Calculations with PBEsol in Quantum ESPRESSO 7.5 serve to find the biaxial strain in the (001) plane at which the volume per atom of InSb (I-4m2) equals 27.061 Å³ within 0.050 Å³. Runs could be performed at -0.8, 0, +0.8 and +1.6 % and at no other settings.

At 0 %, the first run yields 26.690 Å³. The result is too low, and because stretching a crystal usually gives it more volume, the search moves to +0.8 %, where the value is 27.046 Å³. This lies within the tolerance, and the search ends after two runs.